**Which of the crystals of three elements has the wanted band gap**

The question here is which of 11 crystals of three elements has a band gap of 0.81 eV, within 0.20 eV. The band gap is calculated with LDA in CP2K, one candidate at a time. Before these calculations, all structures had been relaxed with PBE.

For all candidates the mean atomic mass is already known. It is listed here.

```
candidate  structure  mean atomic mass (u)
ZrSO          P4/nmm                    46
LaGaO3          R-3c                    51
MnPbTe2         C2/m                   129
Si3Ge4Sn       I-42m                    62
Al3SbAs2        Imm2                    59
ScAlO3          C2/m                    24
Mn3SnC          R-3m                    59
Ga3Sb4As7        R3m                    87
AlPO4         P3_121                    20
Mg2ZnO3         Immm                    27
Ni8Si3Ge5         Pm                    57
```

In earlier results for crystals of three elements, the band gap was mostly smaller when the mean atomic mass was higher. The next candidate is chosen with this in mind.

First we calculate Mg2ZnO3, which gives 2.46 eV. Since the result exceeds the target, the next choice is Ni8Si3Ge5, whose mean atomic mass of 57 u is higher. It yields 0.00 eV. A straight line through the last two results puts the target at a mean atomic mass of about 47 u. Of the remaining candidates, ZrSO comes nearest (46 u), and it gives 0.75 eV. That matches the target of 0.81 eV, so this crystal is the one sought.